The task is to find the strain along [110] under uniaxial stress at which NiPt2Ru (P4/mmm) has a volume per atom of 13.293 Å³, within 0.010 Å³. Each trial is a PBEsol calculation in VASP 6.6.1. The calculations can be carried out only at the following settings: -3.6, -2.4, -1.2 and 0 %.

The first run, at 0 %, gives 13.521 Å³. It is known that stretching a crystal usually gives it more volume. With the present result too high, that points us towards -2.4 %, and the calculation there gives 13.367 Å³.

A straight line through the last two runs reaches the target at about -3.6 %. The nearest available setting is -3.6 %, which gives 13.288 Å³. This is within the tolerance, so the search stops here.